Finding the biaxial strain in the (001) plane that gives Fe2CoNi (P4/mmm) the wanted mean nearest-neighbour distance

We looked for the biaxial strain in the (001) plane at which the mean nearest-neighbour distance of Fe2CoNi (P4/mmm) comes to 2.4665 Å, give or take 0.0005 Å. All runs were done with PBE in VASP. The available runs cover -1, -0.5, 0, +0.5 and +1 %, and nothing in between or beyond.

We start at -1 %, which gives 2.4601 Å. So far the result is too low. We know that stretching a crystal usually moves its atoms apart, so the search moves to -0.5 %. That run gives 2.4623 Å. Going by a straight line through the last two runs, the target should be at about +0.45 %. Running at the nearest setting, +0.5 %, gives 2.4665 Å. That is within the tolerance, so the search stops here.